The question is this. At what biaxial strain in the (001) plane does the effective hole mass of Si3Ge3N8 (Pm) reach 1.102 mₑ, within 0.005 mₑ? We answer it with LDA calculations in CP2K. The calculations used structures already relaxed with a different method, r2SCAN. Calculations can be run at -1.5, -0.75, 0, +0.75 and +1.5 %, and at no other setting.

To begin, we take 0 %. This yields 1.136 mₑ.

That is too high. A second point is needed to see the trend. At -1.5 % the value is 1.243 mₑ.

On a straight line through the last two results, the target lies at about +0.48 %. At +0.75 %, the nearest available setting, we get 1.111 mₑ.

We have not gone far enough. The next run is at +1.5 %, a step further on. It returns 1.099 mₑ.

The result falls within the tolerance. No further runs are needed.

Between the runs, interpolation gives about +1.312 % for exactly 1.102 mₑ.

The following table gathers the runs just described. The order is that in which they were made.

```
strain (%),hole mass (mₑ)
0,1.136
-1.5,1.243
0.75,1.111
1.5,1.099
```